The question is at which pressure the volume per atom of Ga4As3P (P3m1) reaches 22.65 Å³, within 0.08 Å³. I answer it with PW91 calculations in GPAW 26.7.0. My calculations are restricted to the settings 0, 1.5, 3, 4.5 and 6 GPa, so I cannot evaluate any value in between.

At 0 GPa, the first calculation yields 23.19 Å³. So far the value is too high. It is known that pressure lowers the volume per atom. I therefore choose 1.5 GPa as the next setting and obtain 22.70 Å³. This is within the tolerance, so I stop here.